At which biaxial strain in the (100) plane does the density of CoNi2RuSi8 (P4mm) reach 5.361 g/cm³, within 0.020 g/cm³? We answered this with calculations using PBEsol in VASP. The available runs are restricted to -4.5, -3, -1.5 and 0 %, and intermediate settings were not computed.

At 0 %, the starting point, the result is 5.240 g/cm³. The value so far is too low, and since stretching a crystal usually lowers its density, the next run moved to −1.5 %, which gave 5.325 g/cm³. Since the value moved toward the target without reaching it, we went on to −4.5 %, which yields 5.491 g/cm³. With the target between the values at −4.5 % and −1.5 %, we tried −3 %, between the two, which yields 5.408 g/cm³. No setting meets the tolerance. The target of 5.361 g/cm³ lies between the results at the neighbouring settings −3 % and −1.5 %, but neither is close enough. The nearest is −1.5 %, with 5.325 g/cm³, and a straight line between the two results reaches the target at about −2.2 %.